We ask at which pressure the volume per atom of GaN (wurtzite) reaches 11.58 Å³, within 0.02 Å³, and answer this with PET-OMat-S calculations in UPET. No settings other than 0, 2.5, 5 and 7.5 GPa were considered in the runs.

At 5 GPa, the initial run returns 11.43 Å³. The current value is too low, and the physics offers a clear guide here: pressure lowers the volume per atom. Following this, the search turns to 0 GPa, where the value is 11.76 Å³. A linear estimate from the last two results places the target near 2.7 GPa. We therefore run at 2.5 GPa, the closest available setting, and obtain 11.59 Å³. The value falls within the tolerance, and the search stops here, having used three runs.

The table below lists every run described above, in the order in which it was carried out.

```
pressure (GPa)  volume per atom (Å³)
5                              11.43
0                              11.76
2.5                            11.59
```